Which strain along [100] under uniaxial stress gives Se3Cl2 (P2_1/c) a volume per atom of 25.77 Å³, within 0.04 Å³? This is determined with PBE+D3(BJ) in Quantum ESPRESSO 7.5. The settings open to calculation are -2.4, -1.2, 0, +1.2 and +2.4 %, and no others.

At +2.4 % the result is 26.17 Å³.
The value so far is too high. Since stretching a crystal usually gives it more volume, the next run uses 0 %, which gives 25.75 Å³.
That is close enough to the target, so the search stops here.
An interpolation between runs gives about +0.11 % for exactly 25.77 Å³.